Volume per atom of Cu3Ag3Sn2 (Pm) as a function of biaxial strain in the (100) plane

This search finds the biaxial strain in the (100) plane that brings the volume per atom of Cu3Ag3Sn2 (Pm) to 17.20 Å³, with a tolerance of 0.02 Å³. All runs were done with PBE in VASP 6.6.1. Only the settings -2, -1, 0, +1 and +2 % can be used here, so any value in between has to be judged from these runs.

We start at 0 %. This gives 17.12 Å³.

At this point the result is too low. It is known that stretching a crystal usually gives it more volume. Following that, the next run uses +1 %, and the value there is 17.20 Å³.

This falls inside the tolerance, so no further runs are needed. In total the search took two runs.